### Dependence of the electron affinity of AlN (wurtzite) on thickness of a film with (10-10) faces

Calculations with revTPSS in VASP were used to find the thickness of a film with (10-10) faces at which AlN (wurtzite) has an electron affinity of 2.747 eV, within 0.009 eV. The calculations used structures that had previously been relaxed with r2SCAN. The calculations are limited to 8.1, 10.8, 13.5 and 16.2 Å.

At 10.8 Å, the first calculation gave 2.805 eV. The result exceeded the target. A second run at 8.1 Å was needed to see which way to move, and it gave 2.892 eV. The direction of the last step was wrong. A run on the other side, at 16.2 Å, gave 2.704 eV. Since the results at 10.8 Å and 16.2 Å bracket the target, we next ran at 13.5 Å, which lies between them, and obtained 2.742 eV. This lies within the tolerance of the target value. No further runs are needed.